# Determination of the biaxial strain in the (0001) plane at which Pb6SeS5 (P-3m1) attains a prescribed mean nearest-neighbour distance

The biaxial strain in the (0001) plane at which the mean nearest-neighbour distance of Pb6SeS5 (P-3m1) attains 3.016 Å, to within 0.001 Å, is to be determined. For this purpose, calculations are carried out with CHGNet 0.3.0 using the chgnet package. The settings open to calculation are restricted to 0, +1.5, +3 and +4.5 %.

The search is begun at +3 %, where 3.030 Å is obtained. Because the current result is too high and stretching a crystal usually moves its atoms apart, the search proceeds to +1.5 %. The value found there is 3.020 Å.

The last step went in the right direction but not far enough, so the next run is made at 0 %. It gives 3.014 Å. No setting meets the tolerance. The settings 0 % and +1.5 % are neighbours, and their results enclose the target of 3.016 Å without either coming close enough. Of the two, 0 % comes closest, giving 3.014 Å. Interpolating linearly between them, the target would be reached at about +0.5 %.